Given 8 films that contain phosphorus, we look for one whose ionisation energy equals 5.50 eV within 0.02 eV, calculating candidates one by one with PBEsol in VASP. Values of mean nearest-neighbour distance for the candidates, known from earlier calculations, are given in the table.

```json
[
  {"candidate": "GaIn4As4P(100)", "crystal structure": "I-4m2", "film": "4.2 Å", "mean nearest-neighbour distance (Å)": 2.5132},
  {"candidate": "AlGa5P6(010)", "crystal structure": "Cm", "film": "5.8 Å", "mean nearest-neighbour distance (Å)": 2.3350},
  {"candidate": "GaAlP2(100)", "crystal structure": "Pmn2_1", "film": "5.8 Å", "mean nearest-neighbour distance (Å)": 2.3278},
  {"candidate": "Al3Ga2As4P(100)", "crystal structure": "I-4m2", "film": "4.0 Å", "mean nearest-neighbour distance (Å)": 2.3716},
  {"candidate": "In2AsP(11-20)", "crystal structure": "P3m1", "film": "8.4 Å", "mean nearest-neighbour distance (Å)": 2.5428},
  {"candidate": "Al2InAsP2(11-20)", "crystal structure": "P3m1", "film": "8.0 Å", "mean nearest-neighbour distance (Å)": 2.3952},
  {"candidate": "In3SbPN(11-20)", "crystal structure": "P3m1", "film": "8.1 Å", "mean nearest-neighbour distance (Å)": 2.3761},
  {"candidate": "Al2GaP3(100)", "crystal structure": "I-4m2", "film": "3.9 Å", "mean nearest-neighbour distance (Å)": 2.2891}
]
```

Earlier results for films that contain phosphorus show that those with a larger mean nearest-neighbour distance mostly have a lower ionisation energy. This guides the choice of the next candidate.

A first calculation, for GaIn4As4P(100), yields an ionisation energy of 5.11 eV.

The result falls short of the target. We therefore choose Al2InAsP2(11-20), whose mean nearest-neighbour distance is smaller (2.3952 Å), and obtain 5.40 eV.

Drawing a straight line through the last two points gives a target mean nearest-neighbour distance of about 2.3545 Å. The candidate closest to this is Al3Ga2As4P(100), with 2.3716 Å. It yields 5.49 eV.

Since this agrees with the target 5.50 eV, the crystal sought has been found.